We look among 9 crystals of space group Pa-3 for a formation energy of −0.1587 eV/atom within 0.0100 eV/atom, calculating one candidate after another with LDA in Quantum ESPRESSO. Earlier calculations give the volume per atom of each candidate:

```
candidate  volume per atom (Å³)
WS2                       16.38
MnSe2                     15.79
AlSb                      25.82
CdTe2                     29.16
PdSe2                     18.90
MnS2                      13.08
NiAs2                     15.23
PdS2                      16.34
CdS2                      20.06
```

Guide: for crystals of space group Pa-3, earlier results show a higher formation energy mostly where the volume per atom is larger. MnS2 comes first and yields −0.7362 eV/atom. Too low. Next is CdTe2, whose volume per atom is larger (29.16 Å³). Result: −0.1520 eV/atom. This is the crystal sought. The search took two runs.